The task is to find which of 15 crystals of space group P4/mmm that contain platinum has a volume per atom of 12.50 Å³, to within 0.30 Å³. We work through the candidates one by one. The calculations use PET-OMat-S in UPET.

The mean atomic mass of each candidate is already known. It is listed below.

| candidate | mean atomic mass (u) |
|---|---|
| PdPtW6 | 176 |
| CoPtSi4 | 61 |
| Cu3Pt | 96 |
| CoNi2PtMo4 | 94 |
| MnFeCo2Ni2Pt2 | 92 |
| ZnAlPd5Pt | 102 |
| InPt5As | 166 |
| Zr2CuPt | 110 |
| MnNi2PtMo4 | 94 |
| Zr2AgPt | 121 |
| Co2Pd5Pt | 106 |
| Mn3Ni8Pt | 69 |
| Mn4Fe5Pt | 69 |
| MnFePt6 | 160 |
| Ta6PdPt | 173 |

I used a trend from earlier results for crystals of space group P4/mmm that contain platinum. In these, a higher mean atomic mass mostly comes with a larger volume per atom.

We start with Co2Pd5Pt. The result is 14.42 Å³.

Since the result is too high, we look for a lower mean atomic mass. Mn4Fe5Pt has 69 u. Its result is 11.74 Å³.

Since the result is too low, we look for a higher mean atomic mass. MnFeCo2Ni2Pt2 has 92 u. Its result is 12.49 Å³.

That matches the target of 12.50 Å³ within the tolerance. The search ends with this crystal.